## Picking one of the crystals of three elements by its maximum zone-centre phonon frequency without LO shift

The target is a maximum zone-centre phonon frequency without LO shift of 2411 cm⁻¹, with a tolerance of 30 cm⁻¹. There are 8 crystals of three elements to choose from. We calculate them one at a time, with PBEsol in Quantum ESPRESSO.

We already know the mean nearest-neighbour distance for every candidate from earlier calculations. Here they are.

| candidate | structure | mean nearest-neighbour distance (Å) |
|---|---|---|
| GaAlN2 | P4/nmm | 2.033 |
| V2ZnO6 | C2/m | 1.743 |
| NaBH4 | P4_2/nmc | 1.427 |
| Ca2BiI | P3m1 | 3.112 |
| NaAgCl2 | P4/mmm | 2.747 |
| ZnAlCo | half-Heusler | 2.409 |
| CaCdF4 | Cmmm | 2.229 |
| ScAlP2 | P3m1 | 2.410 |

Here is a useful pattern from earlier results. Among crystals of three elements, the maximum zone-centre phonon frequency without LO shift is mostly lower when the mean nearest-neighbour distance is larger. This guides the search.

The first candidate is NaAgCl2. Its maximum zone-centre phonon frequency without LO shift comes out as 215 cm⁻¹. The result is below what we want. We turn to NaBH4, which has a smaller mean nearest-neighbour distance of 1.427 Å. Its calculation gives 2414 cm⁻¹. This crystal is the one we wanted. The search ends after two runs.